The question here is at which strain along [11-20] under uniaxial stress the transverse strain of ZnGaTlO4 (R3m) reaches -0.4 %, within 0.1 %. Calculations with PET-OMAD-S in UPET are used to answer it. Calculations can be run only at the following settings: -2, -1, +1 and +2 %.

At -1 %, the first calculation gives 0.4 %. So far the result is too high. It is known that a crystal that is stretched in one direction usually shrinks across it, and this points to +2 % as the next setting. That run gives -0.7 %.

The straight line through the last two points crosses the target at about +1.2 %. Running at +1 %, the closest available setting, gives -0.4 %. That result is close enough to -0.4 %, and the search stops.